Adjusting the pressure to set the lattice parameter a of La4Y2O9 (C2/m)

We determine, through calculations with PBEsol in VASP 6.6.1, the pressure at which the lattice parameter a of La4Y2O9 (C2/m) equals 13.083 Å within 0.030 Å. Because the runs could be performed only at 0, 5, 10 and 15 GPa, the search for the wanted value is restricted to these settings.

The first run, at 0 GPa, gives 13.566 Å. The value so far was too high. Because pressure usually shortens the lattice parameters, the next run used 5 GPa, which gave 13.303 Å. The straight line through the two latest points crosses the target at about 9.2 GPa, and the nearest available setting, 10 GPa, yields 13.072 Å. This meets the target of 13.083 Å within the tolerance, and the search stops.

All of these runs are collected in the following table in the order in which they were carried out.

<table>
<tr><th>pressure (GPa)</th><th>a (Å)</th></tr>
<tr><td>0</td><td>13.566</td></tr>
<tr><td>5</td><td>13.303</td></tr>
<tr><td>10</td><td>13.072</td></tr>
</table>